# Tuning the maximum atomic spin moment of MnFeNi2 (Pmmm) by biaxial strain in the (001) plane

Calculations with PBEsol in GPAW are used to determine the biaxial strain in the (001) plane at which MnFeNi2 (Pmmm) has a maximum atomic spin moment of 2.700 μB, within 0.009 μB. Calculations are available only at -2, -1, 0, +1 and +2 %, so the question can be answered only for these settings.

The first run, at 0 %, gives 2.759 μB. A second run at +1 % serves to find the direction, as the first value is too high. This run yields 2.802 μB.

A straight line through the last two runs reaches the target at about −1.4 %. The nearest available setting is −1 %, which gives 2.716 μB. Since the last step did not go far enough, the setting is moved further in the same direction, to −2 %, where the result is 2.672 μB. The target 2.700 μB falls between the results for −2 % and −1 %, which are adjacent settings. Both miss the tolerance. Closest: −1 %, at 2.716 μB. A straight line between the two results crosses the target near −1.4 %.